The question is which biaxial strain in the (001) plane gives Mo3P (I-42m) a density of 9.41 g/cm³, to within 0.02 g/cm³. I answered it with PBEsol calculations in VASP. Runs are only available at -3.6, -2.4, -1.2 and 0 %.

I started at 0 % and got 9.29 g/cm³. Since stretching a crystal usually lowers its density and the value so far is too low, −2.4 % is the next setting to try. It gives 9.54 g/cm³. A linear estimate from the last two runs points to about −1.2 %, so I ran the nearest setting, −1.2 %: 9.42 g/cm³. This is within the tolerance, and the search is done.

All runs, in the order they were made:

```
strain (%)  density (g/cm³)
0                      9.29
−2.4                   9.54
−1.2                   9.42
```